**The volume per atom of Sb (R-3m) as a function of pressure**

The question is this. At which pressure does the volume per atom of Sb (R-3m) reach 28.090 Å³, within 0.200 Å³? We answer it with calculations using PBE in VASP. Not every setting can be computed. The runs are limited to 0, 2, 4, 6 and 8 GPa.

We start at 0 GPa. The result is 31.774 Å³.

Here the result is too high. Since pressure lowers the volume per atom, we can tell where to look rather than guess. The next run uses 4 GPa, and it yields 28.938 Å³.

Following the straight line through the last two runs leads to about 5.2 GPa. So the next run is at 6 GPa, which yields 28.009 Å³.

The result lies within the tolerance, so no further runs are needed.